Setting the volume per atom of ZrTi3O8 (Cmmm) by share of O replaced by S

The target is a volume per atom of 19.6 Å³ for ZrTi3O8 (Cmmm), within 0.4 Å³. To find the share of O replaced by S that gives it, runs with MACE-MPA-0+D3(BJ) in MACE 0.3.16 were made. Calculations can only be run at 0, 25, 62.5, 75 and 100 %.

With the first setting, 75 %, the value is 17.3 Å³. Too low so far. A single run cannot show the direction, so the next run is at 100 %, which gives 19.8 Å³. Since the result falls within the tolerance of the target, the search ends. About 98.0 % would give exactly 19.6 Å³, interpolating between the runs.